For ScGeBiTe4 (single layer), I want to know at which biaxial strain in its plane the effective hole mass equals 0.439 mₑ to within 0.008 mₑ. I run VASP 6.6.1 with r2SCAN at a series of settings to find out. I can only run calculations at the following settings: 0, +0.5, +1 and +1.5 %.

My first calculation was at 0 %. The result is 0.422 mₑ. First run: extreme setting, value too low. Remaining settings lie on one side. Run at +0.5 % gives 0.462 mₑ. I end this search without a setting that fits. The results for the neighbouring settings 0 % and +0.5 % lie on either side of 0.439 mₑ, yet both fall outside the tolerance. I report 0 % as the closest, with 0.422 mₑ, and note that a straight line between the two results would reach the target at about +0.21 %.